Sought is a crystal among 11 films that contain indium whose density of states near the Fermi level lies within 0.030 states/eV per atom of 0.414 states/eV per atom. Calculations use PBEsol in Quantum ESPRESSO 7.5, one candidate after another. Known mean nearest-neighbour distances of the candidates, from earlier calculations, are listed below.

```
candidate,crystal structure,film,mean nearest-neighbour distance (Å)
BaIn4(100),I4/mmm,7.4 Å,3.1139
Ti9InSn2(0001),–,"7 Å, Sn at the surface",2.8418
In2NiCu2Au(11-20),P3m1,4.4 Å,2.5500
InPd(110),CsCl type,6.9 Å,2.7572
AlIn2Sb2N(100),I-4m2,4.1 Å,2.3549
LiIn(110),–,"10 Å, Li at the surface",2.7877
GaInSe2(110),P4/mmm,11.3 Å,2.7477
InHg2(100),I4/mmm,5.5 Å,3.1211
Sc2In(10-10),P6_3/mmc,8.6 Å,2.9243
In3Ni2(0001),P-3m1,10.6 Å,2.6159
InCu3O2(0001),R-3m,9.8 Å,1.9168
```

Among films that contain indium, a larger mean nearest-neighbour distance has mostly gone with a higher density of states near the Fermi level in earlier results, so the search uses this as a guide.

First comes BaIn4(100). Its density of states near the Fermi level is 0.730 states/eV per atom. To bring the value down, LiIn(110) is taken next, since its mean nearest-neighbour distance is smaller (2.7877 Å). The result is 0.417 states/eV per atom. The search therefore ends here, after two runs, with the crystal that reaches 0.414 states/eV per atom.